# The Young's modulus of crystals that contain cadmium: a targeted screening

The task is to find, among 9 crystals that contain cadmium, a crystal with a Young's modulus of 94.8 GPa to within 3.0 GPa. Each candidate is calculated in turn with r2SCAN+rVV10 in the unnamed plane-wave code.

Values of the mean nearest-neighbour distance from earlier calculations are available for all candidates and appear in the table that follows.

```
candidate	mean nearest-neighbour distance (Å)
CdI2 (R-3m)	2.995
Cd2AsI (P3m1)	2.667
Cr3AlCd2S8 (R-3m)	2.426
CdI2 (CdI2 type)	2.995
CdSO4 (Pmn2_1)	1.605
Be3CdO4 (I-42m)	1.732
CdI2 (P3m1)	2.995
Cd2SeS (P4/mmm)	2.770
Cd2TeSe (P3m1)	2.689
```

Previous results for crystals that contain cadmium suggest that their Young's modulus mostly falls as the mean nearest-neighbour distance rises, being lower where the mean nearest-neighbour distance is larger. This relation guided which candidates were tried. We begin with CdI2 (CdI2 type), which gives 23.6 GPa. The value falls short of the target, so the next candidate has a smaller mean nearest-neighbour distance. This is Cr3AlCd2S8, with 2.426 Å, and it gives 92.7 GPa. Since this result lies within the tolerance, the crystal is the one sought, and no further candidates were needed.